# Identifying a crystal with a chosen ionisation energy among sheets that contain chlorine

This search targets an ionisation energy of 8.363 eV, within 0.100 eV, among 14 sheets that contain chlorine. Each candidate is calculated separately with r2SCAN+rVV10 in VASP. Prior relaxation of the structures used PBE+D3(BJ). The table lists the band gap for every candidate, taken from previous calculations.

```json
[
  {"candidate": "MgCl2", "form": "2 layers", "band gap (eV)": 6.8},
  {"candidate": "HfNCl", "form": "single layer", "band gap (eV)": 2.6},
  {"candidate": "ZnCl2", "form": "single layer", "band gap (eV)": 5.3},
  {"candidate": "VCl3", "form": "single layer", "band gap (eV)": 0.6},
  {"candidate": "AlCl3", "form": "3 layers", "band gap (eV)": 5.9},
  {"candidate": "CuCl", "form": "4 layers", "band gap (eV)": 2.5},
  {"candidate": "ZrHfN2Cl2", "form": "single layer", "band gap (eV)": 2.4},
  {"candidate": "TiCl3", "form": "2 layers", "band gap (eV)": 0.3},
  {"candidate": "LiGaCl4", "form": "2 layers", "band gap (eV)": 3.7},
  {"candidate": "VClO", "form": "single layer", "band gap (eV)": 0.2},
  {"candidate": "InClO", "form": "single layer", "band gap (eV)": 3.2},
  {"candidate": "Mg2BrCl3", "form": "2 layers", "band gap (eV)": 6.3},
  {"candidate": "MgCdCl4", "form": "single layer", "band gap (eV)": 4.9},
  {"candidate": "CdCl2", "form": "single layer", "band gap (eV)": 4.6}
]
```

Earlier results for sheets that contain chlorine show that a larger band gap mostly goes with a higher ionisation energy, which guides the choice of candidates.

The search begins with InClO. Its calculated ionisation energy is 8.015 eV. Too low: the next candidate needs a larger band gap. LiGaCl4, at 3.7 eV, yields 8.118 eV. A linear estimate from the last two results places the target near a band gap of 4.9 eV. The closest remaining candidate, MgCdCl4 at 4.9 eV, yields 8.294 eV. This is the crystal sought, and the search ends after three runs.